The target is an electron affinity of 2.667 eV, within 0.060 eV. The candidates are 8 films with (11-20) faces. They are calculated one after the other with HSE06@PBE in GPAW. Before these calculations, the structures had been relaxed with PBEsol.

Below are the candidates with their band gap, taken from earlier calculations.

| candidate | crystal structure | film | band gap (eV) |
|---|---|---|---|
| Cd2TeSe(11-20) | R3m | 8.9 Å | 2.066 |
| Al4Ga2Sb3P3(11-20) | – | 9 Å, P at the surface | 1.212 |
| Al2GaP3(11-20) | P3m1 | 7.7 Å | 2.040 |
| Al3SbAs2(11-20) | P3m1 | 4.1 Å | 2.400 |
| Al2GaN3(11-20) | P3m1 | 4.7 Å | 2.715 |
| Si3Ge(11-20) | R3m | 3.9 Å, H-capped | 2.847 |
| MgSiN2(11-20) | P3m1 | 7.7 Å | 3.036 |
| AlInP2(11-20) | P3m1 | 18.0 Å | 1.995 |

Among films with (11-20) faces, those with a larger band gap mostly have a smaller electron affinity. We use this trend to choose the next candidate.

For the first candidate, AlInP2(11-20), the electron affinity is 3.671 eV.

This is too high. The next candidate should have a larger band gap. Si3Ge(11-20), at 2.847 eV, gives 2.612 eV.

The result matches the target within the tolerance. The search ends with this crystal after two runs.